Which of 11 crystals of three elements has a maximum zone-centre phonon frequency without LO shift of 957 cm⁻¹, within 20 cm⁻¹? The maximum zone-centre phonon frequency without LO shift is calculated with PET-OMat-S in UPET 0.3.1, one candidate at a time. Earlier calculations supply the mean nearest-neighbour distance for all candidates, which are listed here.

| candidate | structure | mean nearest-neighbour distance (Å) |
|---|---|---|
| Na6GeS | P-6m2 | 2.95 |
| Fe3Ni3C2 | C2 | 1.89 |
| Fe3CoPt3 | Cm | 2.60 |
| HfGeO4 | Cmmm | 1.96 |
| Ta2Al5Rh | P4/mmm | 2.72 |
| Ti2V3Mo3 | Pmm2 | 2.61 |
| Na3PO4 | I-42m | 1.85 |
| YTiGa | P4/nmm | 2.86 |
| AlAuTe2 | P3m1 | 2.68 |
| LiCd2Ru | Heusler | 2.81 |
| AgSnSb3 | Cm | 3.01 |

Earlier results for crystals of three elements show that those with a larger mean nearest-neighbour distance mostly have a lower maximum zone-centre phonon frequency without LO shift, and this guides the choice.

1. The search starts with Fe3Ni3C2, which gives 635 cm⁻¹.
2. The value falls short, so the next candidate has a smaller mean nearest-neighbour distance: Na3PO4 (1.85 Å), giving 954 cm⁻¹.

It is therefore the crystal that was sought, and no further candidates need checking.